The aim is to find, among 12 crystals of space group C2/m, a crystal with a Debye temperature of 205 K, allowing 9 K. Calculations with PBEsol in VASP are done for one candidate after another. Each candidate's mean atomic mass, known beforehand, appears in the table below.

| candidate | mean atomic mass (u) |
|---|---|
| Sr2TaBiO6 | 66.12 |
| ScAl2Ag3O6 | 43.21 |
| Y2InCu3O6 | 48.27 |
| BaMg2SbAs | 76.52 |
| Mg4ZnO5 | 24.26 |
| MgAs2O6 | 30.02 |
| MgV2O6 | 24.69 |
| Mg2CdC3N6 | 23.42 |
| Y2Hf2O7 | 58.80 |
| Na2LiY3S6 | 42.67 |
| KHgS | 90.58 |
| Mg3BiSb | 80.73 |

The choice of candidates is guided by earlier results for crystals of space group C2/m, in which a higher mean atomic mass usually came with a lower Debye temperature.

We begin with Y2InCu3O6, for which the calculation gives 336 K. Being above the target, this result leads us to Sr2TaBiO6, which has a higher mean atomic mass of 66.12 u. The calculation returns 360 K. Against the guiding tendency, Sr2TaBiO6 ends up further from the target, a reminder that the mean atomic mass is not all that counts. We carry on. Being above the target, this result leads us to KHgS, which has a higher mean atomic mass of 90.58 u. The calculation returns 154 K. The last two results, joined by a straight line, point to a mean atomic mass of about 84.52 u. We take Mg3BiSb, whose mean atomic mass of 80.73 u is closest, and obtain 209 K. This crystal is therefore the one being looked for, and the search stops.